## SiGe (zinc blende): finding the strain along [001] under uniaxial stress that gives the wanted minimum direct gap

For SiGe (zinc blende), which strain along [001] under uniaxial stress gives a minimum direct gap of 1.427 eV? A result within 0.020 eV counts. We find out with WC in Elk. The structures used here come from an earlier relaxation with HSE06. Only a fixed set of settings can be run: 0, +1.2, +2.4 and +3.6 %.

Our first setting is 0 %. It gives 1.526 eV.

Since the first setting was at the end of the list and gave a value that is too high, the remaining settings all lie on one side. We take +1.2 %. The result is 1.427 eV.

That falls within the tolerance. We are done after two runs.